**The volume per atom of crystals of space group P-3m1 and the search for a target value**

The aim is to find, among 11 crystals of space group P-3m1, a crystal whose volume per atom is 14.073 Å³ within 0.400 Å³. Each candidate is calculated in turn with SevenNet-0 in SevenNet 0.13.0. Known for all candidates is the mean atomic mass, listed here:

\begin{tabular}{lr}
\hline
candidate & mean atomic mass (u) \\
\hline
Ba3V2CdO9 & 51.35 \\
HfAl4C4 & 37.16 \\
TiAl4C4 & 22.65 \\
Ag3Br2F & 83.74 \\
AlAu2PbO4 & 86.51 \\
CrPdSb2 & 100.48 \\
PdPtS2 & 91.41 \\
BaMg2Sb2 & 85.89 \\
TaMoC2 & 75.23 \\
ZrAl4C4 & 27.47 \\
Ag3Bi2SbS6 & 87.97 \\
\hline
\end{tabular}

Earlier results for crystals of space group P-3m1 link mean atomic mass and volume per atom: where the mean atomic mass is higher, the volume per atom is mostly larger. This rule guides the search. Calculated first, BaMg2Sb2 gives a volume per atom of 33.190 Å³. That lies above the target. Choosing a lower mean atomic mass leads to ZrAl4C4, at 27.47 u, which gives 11.985 Å³. By a straight line through the last two results, the target lies at a mean atomic mass of roughly 33.22 u. Next is HfAl4C4 (37.16 u), with a result of 11.829 Å³. Contrary to the rule of thumb, HfAl4C4 lands further from the target. Mean atomic mass alone does not decide the outcome, and the search continues. Since the value is too low, Ba3V2CdO9 follows, with its higher mean atomic mass of 51.35 u. The result is 13.991 Å³. It is therefore the crystal that was sought, and no further candidates need checking.